The aim is to find the strain along [11-20] under uniaxial stress at which ZnGeO3 (R3c) has a volume per atom of 9.516 Å³, within 0.008 Å³. The volume per atom is calculated with PBEsol in the unnamed code. The settings at which a run can be performed are -2, -1, 0, +1 and +2 %, and no intermediate values are available.

Run 1 is made at +1 %. Result: 9.594 Å³. So far the result is too high. It is known that stretching a crystal usually gives it more volume. The next setting is therefore −1 %, and it yields 9.517 Å³. That lies within the tolerance, so no further run is needed. Total: two runs.